Here's the question. We have 13 crystals of space group Imm2. Which one has a Debye temperature of 278.98 K, within 20.00 K? We calculate the Debye temperature with PET-OMat-S in UPET 0.3.1, one candidate at a time.

We already know the mean nearest-neighbour distance of each candidate from earlier calculations. Here they are.

```
candidate,mean nearest-neighbour distance (Å)
ZnCd2Te2Se,2.70
Si5GeC4,1.95
MnFe2Co,2.45
Ti3TaAl8,2.73
CdHg2S3,2.58
In5As3P2,2.61
GaIn4As2P3,2.56
HfMoN2,2.22
In5AsP3N,2.49
GaIn4Sb2P3,2.63
Si9Sn,2.38
Si2Ge7Sn,2.47
AlGa2In2P5,2.43
```

Earlier results for crystals of space group Imm2 show a pattern. Those with a larger mean nearest-neighbour distance mostly have a lower Debye temperature. We use that to pick the next candidate.

The first run is ZnCd2Te2Se, and it gives 184.61 K.

Below target. Next is In5As3P2, whose mean nearest-neighbour distance is smaller, at 2.61 Å. We get 257.47 K.

A linear estimate from the last two results says: mean nearest-neighbour distance near 2.58 Å. The nearest candidate left is CdHg2S3, with 2.58 Å. Result: 185.20 K.

The result for CdHg2S3 moved away from the target. That goes against the rule of thumb. So the mean nearest-neighbour distance isn't all that counts. We keep going. Since the value falls short, a candidate with a smaller mean nearest-neighbour distance comes next. That is In5AsP3N (2.49 Å), which gives 286.72 K.

That is within the tolerance of the target. So we have found it, after four runs.